**Adjustment of biaxial strain in the (110) plane toward a set strain normal to the plane for TaNbN (P4/nmm)**

The strain normal to the plane of TaNbN (P4/nmm) was to be brought to -1.476 %, within 0.100 %, by choosing the biaxial strain in the (110) plane. Each run used PBEsol in VASP 6.6.1. Runs were possible only at -2, -1, +1 and +2 %.

A first calculation at -1 % returned 0.713 %.

The value so far was too high. Since a crystal that is stretched in a plane usually gets thinner across it, the next run used +2 %, which gave -1.466 %.

The result fell inside the tolerance, so no further runs were made. The search took two runs.